The aim is to find the biaxial strain in the (10-10) plane at which the mean nearest-neighbour distance of Mg2Zn2CdO5 (R3m) equals 2.0145 Å to within 0.0010 Å. I use PBE calculations carried out with VASP 6.6.1. Only the settings 0, +0.75, +1.5 and +2.25 % could be computed, so the answer has to be chosen from among them.

My first run, at 0 %, gives 2.0077 Å. At this point my result was too low. It is known that stretching a crystal usually moves its atoms apart, so the next setting I chose was +1.5 %, and it yielded 2.0208 Å.

Following a straight line through the last two runs, the target should lie near +0.78 %. The nearest available setting, +0.75 %, gives 2.0141 Å. The result agrees with 2.0145 Å within the tolerance, which concluded the search. In total I made three runs.